For 15 crystals that contain germanium, the question is which one has a mean nearest-neighbour distance of 2.1431 Å within 0.0200 Å. Runs use PBE with VASP, one crystal at a time.

The candidates and their mean atomic masses, known in advance:

| candidate | mean atomic mass (u) |
|---|---|
| HfTiSiGeO8 (I-4m2) | 37.9 |
| SiGe2Pb3 (P3m1) | 132.5 |
| HfNbGe2 (R-3m) | 104.2 |
| Ni2Ru2Si3Ge (Pm) | 59.6 |
| Si2Ge4SnPb (I-4) | 84.1 |
| SrNbCrGeO6 (F-43m) | 40.1 |
| CdNi2Cu2Ge (P-6m2) | 71.6 |
| Ti2V2Si3Ge (Pmmm) | 44.3 |
| TiTaGe2O6 (Fm-3m) | 47.0 |
| Nb2VSi5Ge (I4mm) | 50.0 |
| Ta3Si4Ge2 (C2) | 88.9 |
| CoPdGe (P3m1) | 79.3 |
| Si5Ge3 (R3m) | 44.8 |
| SiGe2Pb (P3m1) | 95.1 |
| Ge4SnPb3 (P3m1) | 128.9 |

In earlier results for crystals that contain germanium, those whose mean atomic mass is higher mostly have a larger mean nearest-neighbour distance. The selection follows this rule, restricted to crystals that contain germanium.

The search begins with Ge4SnPb3, whose mean nearest-neighbour distance comes out at 2.7204 Å. Above target, so a lower mean atomic mass is needed. Ni2Ru2Si3Ge, at 59.6 u, gives 2.3674 Å. The result exceeds the target. Next is HfTiSiGeO8, whose mean atomic mass is lower at 37.9 u, and it gives 1.7583 Å. A linear estimate through the last two points gives a mean atomic mass of about 51.6 u, so Nb2VSi5Ge, at 50.0 u, is next. It yields 2.6418 Å. A straight line through the last two results puts the target at a mean atomic mass of about 43.2 u. Ti2V2Si3Ge comes nearest among those left (44.3 u) and gives 2.5480 Å. This is too high, so a crystal with a lower mean atomic mass is next: SrNbCrGeO6, with 40.1 u. It gives 2.1255 Å. This matches the target of 2.1431 Å within the tolerance, so the crystal is the one looked for.